## Screening elemental crystals for a target Debye temperature

The aim was to identify, among 10 elemental crystals, a crystal whose Debye temperature is 325.2 K to within 10.0 K, with each candidate calculated in turn by PET-MAD-S 1.6 in UPET 0.3.1. For each candidate, the table below gives the volume per atom obtained in earlier calculations.

| candidate | structure | volume per atom (Å³) |
|---|---|---|
| Si | Cmcm | 21.8 |
| Ge | diamond | 23.0 |
| Ru | hcp | 13.5 |
| Mg | hcp | 22.8 |
| Ba | bcc | 63.0 |
| Sb | Pm-3m | 29.3 |
| Sc | fcc | 25.4 |
| Pt | fcc | 15.4 |
| Zr | hcp | 23.6 |
| Ti | hcp | 17.4 |

The choice among the candidates is guided by earlier results for elemental crystals, in which a larger volume per atom mostly came with a lower Debye temperature.

For the first candidate, Sb, the calculation gives 208.6 K. As the result is too low, Ti was taken next because of its smaller volume per atom, 17.4 Å³, and it gives 324.3 K. This matches the target of 325.2 K within the tolerance, so this crystal is the one in question.